For LuGaO3 (R3), we look for the share of Lu replaced by In that brings the volume per atom to 12.19 Å³, allowing a deviation of 0.01 Å³, and we do so by running SevenNet-l3i5 calculations in SevenNet. Here the choice is limited: a run can be performed at 0, 25, 50, 75 and 100 %, and at no other setting.

We begin at 75 %, where the calculation yields 12.07 Å³.
That lies below the target. With only one run we do not yet know which way to move, so we add a run at 25 %, which yields 12.15 Å³.
By a linear estimate from the last two runs, the target should lie at about 0 %. The run at 0 %, the nearest setting available, gives 12.19 Å³.
Since this is within the tolerance of the target, the search ends at this point.